# Screening crystals that contain scandium by density of states near the Fermi level

Which of 13 crystals that contain scandium has a density of states near the Fermi level of 0.949 states/eV per atom, within 0.040 states/eV per atom? The density of states near the Fermi level is calculated with PBE in Quantum ESPRESSO, one candidate at a time.

The candidates and their volumes per atom, as obtained in earlier calculations, are as follows.

| candidate | structure | volume per atom (Å³) |
|---|---|---|
| Sc2CO | P-6m2 | 14.13 |
| ScInPd2 | Heusler | 17.89 |
| ScN | rock salt | 11.47 |
| ScAu3 | P6_3/mmc | 18.44 |
| Sc2PBr2Cl | Pmmm | 24.87 |
| ScP | rock salt | 18.71 |
| ScMnAu4 | C2/m | 17.82 |
| Sc3InB | Pm-3m | 20.62 |
| ScCl2 | fluorite | 21.75 |
| ScPt | CsCl type | 17.93 |
| Sc3PbC | Pm-3m | 18.93 |
| ScRuP | P-62m | 15.02 |
| ScTi3N4 | Pm-3m | 9.99 |

Within crystals that contain scandium, earlier results link a larger volume per atom to a higher density of states near the Fermi level in most cases. Candidates are chosen with this in mind.

First, ScTi3N4 is calculated. Its density of states near the Fermi level is 0.388 states/eV per atom.

The result falls short of the target. Moving to a larger volume per atom, we take ScRuP (15.02 Å³), which gives 0.329 states/eV per atom.

Contrary to the rule of thumb, ScRuP lies further from the target than the previous candidate. The volume per atom evidently does not decide the outcome alone, and the search goes on. Since the value is below the target, the next candidate has a larger volume per atom: Sc3PbC at 18.93 Å³, giving 0.524 states/eV per atom.

Too low. Next is Sc3InB, whose volume per atom is larger at 20.62 Å³. Result: 0.954 states/eV per atom.

This is the crystal the search was looking for.